At which share of P replaced by Sb does the elastic constant C11 of GaInP2 (R3m) reach 106.62 GPa, within 2.00 GPa? This is answered with SevenNet-l3i5 calculations in SevenNet 0.13.0. Calculations can be carried out only at the following settings: 0, 50, 75 and 100 %.

At 50 %, the first run gives 77.77 GPa. A second run at 75 % is needed, as the value is too low and one point does not show the direction. It gives 61.09 GPa.

Next, a linear estimate through the last two runs gives about 7 %, so the run is made at 0 %, the nearest available. It gives 105.60 GPa. That result lies within the tolerance, so the search stops here after three runs.